Finding the biaxial strain in the (001) plane at which ZrHf2TiN4 (Cm) reaches a given strain normal to the plane

The question is at which biaxial strain in the (001) plane the strain normal to the plane of ZrHf2TiN4 (Cm) reaches -0.567 %, within 0.100 %. I answered it with PBE calculations in GPAW. We can only run the calculations at -1.6, -0.8, +0.8 and +1.6 %.

Starting at -0.8 % gives 0.548 %.

The value so far is too high. Since a crystal that is stretched in a plane usually gets thinner across it, the next run was +1.6 %, which gave -1.012 %.

A straight line through the last two runs reaches the target at about +0.92 %. The nearest available setting is +0.8 %, which gives -0.526 %.

That is within the tolerance of the target, so the search ends here.